The density of CoNiCu (I4mm) as a function of biaxial strain in the (100) plane

We want to find the biaxial strain in the (100) plane at which CoNiCu (I4mm) has a density of 9.49 g/cm³, to within 0.02 g/cm³. The calculations use PBEsol in VASP. Keep in mind that the runs are limited to -2, -1, 0, +1 and +2 %.

Starting at 0 %, we obtain 9.37 g/cm³. The current value is too low. From physics, stretching a crystal usually lowers its density, so the search moves on to −2 %. The result is 9.60 g/cm³.

Drawing a straight line through the last two results, we expect the target at about −1.0 %. At −1 %, the nearest setting we can use, the result is 9.49 g/cm³. This is within the tolerance, and no further runs are needed.